Calculations with PBE in GPAW were used to find at which pressure the lattice parameter a of AlGa2InSb4 (Cm) came to 14.403 Å, within 0.020 Å. At no setting other than 0, 1.5, 3, 4.5 and 6 GPa was a run possible.

Starting at 0 GPa, the calculation returned 14.801 Å. It was known that pressure usually shortens the lattice parameters. As the value was too high, 1.5 GPa was chosen next, and it gave 14.652 Å. A straight line through the last two runs reached the target at about 4.0 GPa. The nearest available setting, 4.5 GPa, gave 14.407 Å. At 4.5 GPa the value of 14.407 Å met the target, and the search ended after three runs.